## Selection among crystals that contain phosphorus of a crystal with a prescribed effective electron mass

The following question is considered: which of 15 crystals that contain phosphorus has an effective electron mass of 0.441 mₑ, within 0.030 mₑ? The effective electron mass is obtained with PBEsol in VASP, one candidate after another. Values of the minimum direct gap are available from earlier calculations for all candidates and are summarised in the following table.

| candidate | minimum direct gap (eV) |
|---|---|
| Ga2InAsP2 (I-4m2) | 0.70 |
| Ga5SbAs2P2 (Imm2) | 0.43 |
| B6PN5 (Cm) | 1.92 |
| K2Mg2SbP (P4mm) | 1.17 |
| Al2GaInAs3P (Pm) | 1.01 |
| CsBe4P3 (P4/mmm) | 0.75 |
| Al2GaInP4 (P-42m) | 1.53 |
| Al7GaP8 (Pm) | 1.73 |
| Al3Ga2As4P (Imm2) | 1.20 |
| K2TaPO6 (Fm-3m) | 2.84 |
| Al4GaP5 (R3m) | 2.10 |
| B6P (R-3m) | 2.42 |
| Li2NbPO6 (R3) | 3.40 |
| AlGaSbP (R3m) | 0.40 |
| Cd2Ge2AsP3 (C2) | 0.52 |

The choice is guided by a trend seen in earlier results for crystals that contain phosphorus: among them, a larger minimum direct gap mostly goes with a larger effective electron mass.

A value of 0.047 mₑ results for Ga5SbAs2P2, the first candidate.

The value is too low. The next candidate is therefore Al3Ga2As4P, whose minimum direct gap is larger, at 1.20 eV, and for which 0.133 mₑ is obtained.

To raise the result, a crystal with a larger minimum direct gap is required, and B6PN5, with 1.92 eV, is selected. It gives 0.432 mₑ.

This crystal meets the target of 0.441 mₑ within the tolerance and is thus the one that was sought. The search required three runs.